## Locating the biaxial strain in the (111) plane at which GdBi (rock salt) reaches a set density

At which biaxial strain in the (111) plane does the density of GdBi (rock salt) reach 9.338 g/cm³, within 0.010 g/cm³? We answer this with PET-OMat-S calculations in UPET 0.3.1. We can run the calculation at -1.6, -0.8, 0, +0.8 and +1.6 %, but not at any other setting.

A first run at 0 % yields 9.196 g/cm³.

The current result is too low, and stretching a crystal usually lowers its density. The search accordingly continues with -1.6 % and obtains 9.340 g/cm³.

At -1.6 % the result, 9.340 g/cm³, is close enough to 9.338 g/cm³. That ends the search after two runs.